The aim is to identify one of 13 crystals of space group P-4m2 with a maximum zone-centre phonon frequency without LO shift of 236.45 cm⁻¹, accurate to 10.00 cm⁻¹, and r2SCAN calculations in the unnamed code are carried out candidate by candidate. Previous calculations have established the mean nearest-neighbour distance for each candidate, and the table that follows gathers these results.

```
candidate    mean nearest-neighbour distance (Å)
GePb4C3                                   2.3785
Sc3AgAs2Se2                               2.6086
Ga3AsP2                                   2.3818
ZrHfSe4                                   2.6656
GeSn3                                     2.7227
Ga3CuP2S2                                 2.3223
Ga3CuP2Se2                                2.3737
ZnCdSe2                                   2.5151
Ga3CuP2Te2                                2.4480
Ni2AsBr                                   2.3160
AlBP2                                     2.1217
Sr2CdSe2F2                                2.5641
Al3CuP2Se2                                2.3836
```

For crystals of space group P-4m2, earlier results show that the mean nearest-neighbour distance and the maximum zone-centre phonon frequency without LO shift mostly move in opposite directions, with a larger mean nearest-neighbour distance usually coinciding with a lower maximum zone-centre phonon frequency without LO shift, and the search made use of this.

1. The search starts with Al3CuP2Se2, for which the calculation gives 454.27 cm⁻¹.
2. Because the last value is too high, ZrHfSe4 is chosen next for its larger mean nearest-neighbour distance of 2.6656 Å, yielding 239.94 cm⁻¹.

This crystal is therefore the one that was sought, and the search ended there.